This search goes through 12 crystals that contain nitrogen looking for a minimum direct gap of 2.8 eV within 0.2 eV. The minimum direct gap of each candidate comes from a separate PW91 calculation in Elk. We started from structures that had been relaxed with PBEsol. Each candidate's mean atomic mass is available from the outset and is listed below.

| candidate | structure | mean atomic mass (u) |
|---|---|---|
| YAlN2 | P3m1 | 36 |
| BN | wurtzite | 12 |
| YN | rock salt | 51 |
| ScAlN2 | P3m1 | 25 |
| ScAlN2 | P4/mmm | 25 |
| ZnSiN2 | R3m | 30 |
| CdGeN2 | R-3m | 53 |
| GaAlN2 | P3m1 | 31 |
| AlN | rock salt | 20 |
| AlN | wurtzite | 20 |
| InAlN2 | P3m1 | 42 |
| ZnGeN2 | R-3m | 42 |

The search draws on a trend seen in earlier results for crystals that contain nitrogen: a higher mean atomic mass mostly comes with a smaller minimum direct gap.

Our first calculation is for ScAlN2 (P3m1), with a result of 3.3 eV. Above target. Going to a higher mean atomic mass, we calculate GaAlN2 (31 u) and get 2.9 eV. That matches 2.8 eV within the tolerance, so this crystal is the one, found after two runs.